We looked for the pressure that brings the density of Lu2ScAlO6 (I4/m) to 8.062 g/cm³, with a tolerance of 0.030 g/cm³, using PBEsol in GPAW. The calculations could be done at 0, 4, 8 and 16 GPa only.

We started at 16 GPa and got 8.509 g/cm³.
So far the value is too high. We know that pressure raises the density, so the next step was 4 GPa, which gave 8.076 g/cm³.
That lies within the tolerance of the target, so no more runs are needed.